Using VASP 6.6.1 with HSE06, we calculate the band gap of 11 crystals of space group I-42d that contain tellurium, one at a time, looking for a value of 2.694 eV within 0.090 eV.

Earlier calculations give the formation energy of each candidate, as listed in the table below.

| candidate | formation energy (eV/atom) |
|---|---|
| GaAuTe2 | -0.33 |
| Lu2GeTe | -0.71 |
| In2GeTe | -0.22 |
| AlAgTe2 | -0.50 |
| NaAlTe2 | -0.82 |
| InCuTe2 | -0.43 |
| KGaTe2 | -0.79 |
| MgZnTe2 | -0.81 |
| AlCuTe2 | -0.51 |
| GaCuTe2 | -0.43 |
| Lu2SnTe | -0.57 |

Earlier results for crystals of space group I-42d that contain tellurium show that those with a higher formation energy mostly have a smaller band gap, and we use this to guide the choice. Our first candidate, In2GeTe, gives 0.394 eV. The value lies below the target, and the next choice is therefore Lu2GeTe, with a lower formation energy of -0.71 eV/atom. Its result is 0.953 eV. To bring the value up, we pick a crystal with a lower formation energy: NaAlTe2, at -0.82 eV/atom. This gives 3.110 eV. The value lies above the target, and the next choice is therefore KGaTe2, with a higher formation energy of -0.79 eV/atom. Its result is 2.183 eV. The result is below the target, so we move to a crystal with a lower formation energy. We choose MgZnTe2 (-0.81 eV/atom), which gives 2.675 eV. That is within the tolerance, so the search ends here after five runs.